Search among crystals of the Cu3Au type for a wanted elastic constant C12

This search went through 13 crystals of the Cu3Au type to find one with an elastic constant C12 of 103 GPa, within 6 GPa, with the elastic constant C12 obtained for each candidate in turn from PBEsol calculations in VASP 6.6.1.

The mean nearest-neighbour distance of each candidate was already known from earlier calculations and is listed below.

| candidate | mean nearest-neighbour distance (Å) |
|---|---|
| Mg3In | 3.1481 |
| YSn3 | 3.2847 |
| NiPd3 | 2.6805 |
| La3Pb | 3.5263 |
| Al3Ir | 2.7188 |
| Ni3Ge | 2.4932 |
| NbRh3 | 2.7181 |
| TiPd3 | 2.7336 |
| Li3Hg | 2.8903 |
| HfZn3 | 2.8100 |
| NaTl3 | 3.3694 |
| Al3Ag | 2.8525 |
| GdPt3 | 2.8852 |

Previous results for crystals of the Cu3Au type pointed to a lower elastic constant C12 in those with a larger mean nearest-neighbour distance, and this served as the guide for the search.

1. First, Al3Ir was calculated, giving an elastic constant C12 of 125 GPa.
2. That was too high, so a crystal with a larger mean nearest-neighbour distance came next: HfZn3, whose mean nearest-neighbour distance was 2.8100 Å. It gave 101 GPa.

This crystal met the requirement, and no further candidates were checked.